Target: a density of 6.680 g/cm³ for TaVSe4 (Cmmm), within 0.004 g/cm³. The setting varied is strain along [001] under uniaxial stress, and each run is carried out with PBE in GPAW. The workflow supports runs at the following settings only: -1.5, -0.75, 0, +0.75 and +1.5 %.

At 0 %, the initial run yields 6.636 g/cm³.

At this point the result is too low. It is known that stretching a crystal usually lowers its density, so the search moves to -1.5 %, obtaining 6.680 g/cm³. This meets the target of 6.680 g/cm³ within the tolerance, which concludes the search.